At which strain along [111] under uniaxial stress does the volume per atom of AlB3P4 (P-43m) reach 14.07 Å³, within 0.01 Å³? PBE calculations in CP2K are used to find out. Runs are available only at 0, +0.5, +1 and +1.5 %.

The search starts at 0 %, where the value is 13.96 Å³. Because stretching a crystal usually gives it more volume, a value that is too low calls for a move toward +1 %. That run gives 14.06 Å³. This meets the target of 14.07 Å³ within the allowed deviation. No further runs are needed.